Finding the biaxial strain in the (001) plane that gives WSi2 (I4/mmm) a chosen density

The question is which biaxial strain in the (001) plane brings the density of WSi2 (I4/mmm) to 10.050 g/cm³, within 0.040 g/cm³. Runs with PET-MAD-S 1.6 in UPET are used to find it. The search is restricted to -3.6, -2.4, -1.2 and 0 %, since runs are possible at these settings alone.

A first calculation is made at 0 %. It yields 9.966 g/cm³.

It is known that stretching a crystal usually lowers its density. With the current value too low, this fixes the side on which the next setting lies. The run at -1.2 % gave 10.166 g/cm³. The target of 10.050 g/cm³ is not reached within the tolerance by any available setting. It lies between the results for -1.2 % and 0 %, which are neighbours in the range. The result for 0 % is nearer, at 9.966 g/cm³. A linear estimate puts the target at about -0.5 %.